## The volume per atom of ZnHgSeS (P3m1) as a function of share of Se replaced by Te

The aim is the share of Se replaced by Te that brings the volume per atom of ZnHgSeS (P3m1) to 24.70 Å³ within 0.10 Å³. The calculations use Stillinger-Weber in LAMMPS. Calculations are available only at 0, 25, 50, 75 and 100 %.

Starting at 0 %, we obtain 24.01 Å³.

Because the first run, at the end of the range, produced a value below the target, the search continued on the only side left. The run at 25 % gave 24.68 Å³.

This value falls within the tolerance, and no further runs are needed.